### Adjusting pressure to reach a set lattice parameter c for Si2GeN4 (Pm)

Objective: a lattice parameter c of 7.874 Å ± 0.020 Å for Si2GeN4 (Pm), reached by adjusting the pressure. Method: GFN1-xTB, run in tblite 0.8.0. Calculations are restricted to the settings 0, 5, 10 and 20 GPa.

A first run at 0 GPa gives a value of 7.997 Å. The result so far is too high, and pressure usually shortens the lattice parameters. On that basis the search continues with 5 GPa, which returns 7.931 Å.

The last two runs, joined by a straight line, point to roughly 9.3 GPa. Run at 10 GPa: 7.863 Å. That meets the target of 7.874 Å within the set tolerance, so no further runs are needed.